Search over strain along [11-20] under uniaxial stress for the wanted volume per atom of Si3N4 (P6_3/m)

This part of the work searches over strain along [11-20] under uniaxial stress for Si3N4 (P6_3/m) until its volume per atom matches 10.680 Å³ to within 0.009 Å³, using PET-OMat-S calculations in UPET. For now, the set of settings we can run is limited to 0, +1.2, +2.4 and +3.6 %.

We started at 0 % and got 10.617 Å³. Our current value is too low, and stretching a crystal usually gives it more volume. That tells us which side to search, so the next setting was +1.2 %, giving 10.677 Å³. This meets the target of 10.680 Å³ within the tolerance, and the search is finished.